# Finding the pressure that gives AgSn2 (P6/mmm) a chosen volume per atom

The aim is to find the pressure at which AgSn2 (P6/mmm) has a volume per atom of 23.3 Å³, to within 0.1 Å³. Each trial setting is calculated with PBE using VASP 6.6.1. Runs are available at 0, 2, 4 and 6 GPa and at no other settings.

Starting at 2 GPa, we get a result of 24.0 Å³.

The value obtained so far is too high. Since pressure lowers the volume per atom, the next run uses 4 GPa, which gives 23.3 Å³.

That is within the tolerance, and the search stops here, after two runs in total.